Which of these 14 crystals that contain iron has a formation energy of -0.321 eV/atom, within 0.070 eV/atom? We'll check them one by one, using PBE in VASP. We already know the mean nearest-neighbour distance of each candidate from earlier calculations. Here they are.

```
candidate	structure	mean nearest-neighbour distance (Å)
Fe2Co3Ni3	P4mm	2.490
Ga2Fe3Co3Ag2	P4mm	2.562
VFeRu2	Heusler	2.590
V6FePt	Pm-3	2.391
LuFeBi2O6	R3	2.113
SrCaFe2O6	P4/mmm	2.058
CsKFe4As4	Cmmm	2.584
AlFe3Mo3Ge	Pm	2.590
MnFe4Co3	Cmm2	2.448
CdFe3Sn	R3m	2.574
CrFeO3	R32	1.950
MnFe2Co2	Fmmm	2.440
FeAgAs	P4/nmm	2.446
MnFeB8	C2/m	1.769
```

Earlier results for crystals that contain iron show a pattern. Those with a larger mean nearest-neighbour distance mostly have a higher formation energy. We use that to pick the next candidate.

1. Start with Fe2Co3Ni3. It comes out at -0.045 eV/atom.
2. Too high. So next we want a smaller mean nearest-neighbour distance. That's V6FePt, at 2.391 Å. It gives -0.314 eV/atom.

This crystal fits. The search ends here.